**On the thickness of a film with (100) faces required for a given mean nearest-neighbour distance of BaClF (P4/nmm)**

At what thickness of a film with (100) faces does the mean nearest-neighbour distance of BaClF (P4/nmm) reach 2.7132 Å, to within 0.0030 Å? This question is addressed here by calculations with r2SCAN in VASP 6.6.1. The set of settings at which calculations were possible is limited to 4.3, 6.5, 8.7 and 10.9 Å.

The search begins at 10.9 Å, where the value obtained is 2.7701 Å. A value that is too high at an extreme setting leaves only one direction open. Accordingly, 8.7 Å was examined next, and it gave 2.7509 Å.

The direction was correct but the step too small. A further run at 6.5 Å yields 2.7383 Å. Although the previous step brought the value closer to the target, it did not go far enough. The next run is made further on, at 4.3 Å, and yields 2.7125 Å. The target is thus reached within the tolerance, and the search ends here.